Using GPAW 26.7.0 with PBEsol, we determine the pressure at which the volume per atom of ZrTiO4 (R-3m) comes to 9.747 Å³, allowing a tolerance of 0.020 Å³. Runs are limited to 0, 3, 6 and 9 GPa, and no intermediate settings are available.

The first run, at 0 GPa, gives 9.949 Å³. Physically, pressure lowers the volume per atom. As the value so far is too high, the next run was made with 6 GPa, which yields 9.733 Å³. The result is within the tolerance of the target value, so no further runs are needed. An interpolation between the runs places the exact value of 9.747 Å³ at about 5.61 GPa.